Selection by mean nearest-neighbour distance among crystals of space group P-6m2 that contain tin

The aim is to find which of 12 crystals of space group P-6m2 that contain tin has a mean nearest-neighbour distance of 2.784 Å, within 0.010 Å. The mean nearest-neighbour distance is calculated for one candidate at a time with LDA in VASP.

Known values of the mean atomic mass for all candidates are given in the table.

```
candidate  mean atomic mass (u)
Pd3Sn                       109
AgAu2Sn                     155
SnPbP2                       97
Au2PdSn                     155
AlAg2Sn                      90
Ti4CdSnC2                    56
InAu2Sn                     157
AlCu2Sn                      68
Cu2AuSn                     111
Au3Sn                       177
Sc4CdSnC2                    54
Ti2SiSn                      61
```

Earlier results for crystals of space group P-6m2 that contain tin show that a higher mean atomic mass mostly goes with a larger mean nearest-neighbour distance. This tendency guided the choice of candidates. Starting with SnPbP2, the calculated value is 2.698 Å. The value falls short of the target. The next candidate therefore has a higher mean atomic mass: Cu2AuSn, at 111 u, which gives 2.491 Å. The calculation for Cu2AuSn moved the result away from the target, in contradiction to the rule of thumb. The mean atomic mass alone does not decide the outcome, and further candidates are calculated. To raise the result, a candidate with a higher mean atomic mass is selected: Au3Sn (177 u), giving 2.881 Å. A linear estimate based on the two most recent results suggests a mean atomic mass near 161 u. Calculated next is InAu2Sn, the nearest remaining at 157 u, giving 2.785 Å. Its value lies within the tolerance, and it is thus the crystal sought.